This search looks for the pressure at which the minimum direct gap of HfZn2SnO6 (R3) comes to 3.023 eV, to within 0.020 eV. PBEsol calculations, run in VASP 6.6.1. We can compute at 0, 4, 8 and 16 GPa, and at no setting in between.

Run 1: 0 GPa, result 2.637 eV. Starting at an end of the range gave a value that was too low. That leaves settings on one side only. The next run uses 4 GPa and gives 2.757 eV. Straight-line estimate: 12.9 GPa. Next run at 16 GPa, the nearest available, returns 3.027 eV. That meets the target of 3.023 eV within tolerance. Search closed after three runs.